Ba2HfTiO6 (Fm-3m): the shear strain between [110] and [001] required for a prescribed band gap

We sought the shear strain between [110] and [001] at which the band gap of Ba2HfTiO6 (Fm-3m) reaches 2.35 eV, within 0.01 eV, using PBEsol calculations in VASP. Runs can be carried out only at 0, +1.5, +3 and +4.5 %, with no intermediate settings.

Starting at +4.5 %, we obtain 2.29 eV. With the first run placed at one end of the range of settings and its result too low, all remaining candidates lie on a single side. Among them, +1.5 % comes next, and it gives 2.40 eV. The linear estimate based on the last two runs is about +2.9 %, and the closest setting that can be used, +3 %, gives 2.35 eV. Since this is within the tolerance, the search is complete after three runs.